The target is a volume per atom of 11.597 Å³ for ZrHfO4 (Pc), within 0.007 Å³. The setting to vary is the strain along [001] under uniaxial stress. Each run uses PBEsol in VASP. We can run the calculation at 0, +0.75, +1.5 and +2.25 %, and at no other setting.

We start at 0 %. The result is 11.463 Å³.

The value so far is too low. We know that stretching a crystal usually gives it more volume. The next setting is therefore +1.5 %. It gives 11.556 Å³.

From the last two runs, a straight line gives about +2.16 %. We take +2.25 %, the nearest setting. It returns 11.598 Å³.

The result is close enough to 11.597 Å³. No further run is needed.